To find a crystal with an elastic constant C11 of 111.19 GPa, within 3.00 GPa, among 15 crystals that contain tellurium, the candidates are calculated successively with PBEsol in VASP.

Earlier calculations provide the volume per atom for every candidate, as given in the following table.

| candidate | structure | volume per atom (Å³) |
|---|---|---|
| Hg6TeS5 | P31m | 26.89 |
| CaPdTe | I4_1md | 24.41 |
| TlSbTe2 | R-3m | 32.38 |
| Zn4TeS3 | P3m1 | 21.29 |
| CdHg3Te4 | P-43m | 34.52 |
| HgTe | P3_221 | 29.93 |
| In2HgTe4 | I-4 | 34.46 |
| GaAuTe2 | I-42d | 29.49 |
| ZnAlSbTe | R3m | 28.66 |
| InBiTe2 | R-3m | 32.18 |
| ZnCd2Te3 | P3m1 | 32.09 |
| Cd4Te3Se | Pm-3m | 25.99 |
| Hg4TeSe3 | P-43m | 30.38 |
| GaAgTe2 | I-42d | 29.82 |
| Cs2HgTe | Heusler | 42.62 |

Earlier results for crystals that contain tellurium show that those with a larger volume per atom mostly have a lower elastic constant C11, and this guides the choice of candidates.

The first calculation, for GaAgTe2, gives an elastic constant C11 of 65.69 GPa. To raise the result, the search moves to a smaller volume per atom, selecting Zn4TeS3 (21.29 Å³). The value obtained is 110.96 GPa. This identifies the crystal sought, and the search concludes after two runs.